For TiC (rock salt), we are looking for the share of Ti replaced by Nb that gives a mean nearest-neighbour distance of 2.2031 Å within 0.0040 Å. Each run is a MACE-MPA-0 calculation in MACE. For now, the set of settings we can run is limited to 0, 25, 50, 75 and 100 %.

Starting from 75 %, we get 2.2311 Å.

Since the value is too high and one run can't show the direction, we checked 50 % as well, which gives 2.2037 Å.

With that inside the tolerance, we can stop. The search used two runs altogether.